## Finding the pressure that gives Al3Pt2 (P-3m1) a chosen mean nearest-neighbour distance

At which pressure does the mean nearest-neighbour distance of Al3Pt2 (P-3m1) come to 2.4837 Å, within 0.0040 Å? We answer this with PBE calculations in VASP. The search is limited to the settings 0, 5, 10 and 20 GPa.

At 0 GPa, the first run yields 2.5286 Å. The value so far is too high. We know that pressure usually brings the atoms closer together. The next setting is therefore 10 GPa. It gives 2.4809 Å.

The result is close enough to 2.4837 Å. No further run is needed. Interpolated between runs, the exact target of 2.4837 Å lies near 9.41 GPa.